Dependence of the density of BAs (zinc blende) on pressure

This section finds the pressure giving BAs (zinc blende) a density of 5.550 g/cm³, within 0.020 g/cm³, using PBEsol calculations in Quantum ESPRESSO 7.5. The data set contains runs at 0, 2.5, 5, 7.5 and 10 GPa and at no other settings.

At 0 GPa, the first calculation yields 5.212 g/cm³. The current value is too low. Since pressure raises the density, the next setting is 2.5 GPa, which gives 5.302 g/cm³. Fitting a straight line to the last two results puts the target near 9.4 GPa. The run at 10 GPa, the closest available setting, gives 5.548 g/cm³. That lies within the tolerance, so no further runs are made.